**Target mean nearest-neighbour distance for RbHgF3 (cubic perovskite): a search over biaxial strain in the (001) plane**

The aim of this search is to find the biaxial strain in the (001) plane at which the mean nearest-neighbour distance of RbHgF3 (cubic perovskite) reaches 2.513 Å, within 0.001 Å. Each setting is checked by a calculation with CHGNet 0.3.0 in the chgnet package. Calculations are limited to a fixed set of settings, namely 0, +1, +2 and +3 %.

Starting at 0 %, the workflow obtains 2.501 Å. The value obtained so far is too low. Because stretching a crystal usually moves its atoms apart, the search moves to +2 %, which gives 2.508 Å. A linear estimate based on the last two runs gives about +3.4 %, and the run at the nearest available setting, +3 %, results in 2.513 Å. The value is close enough to the target, and the workflow ends the search at this point.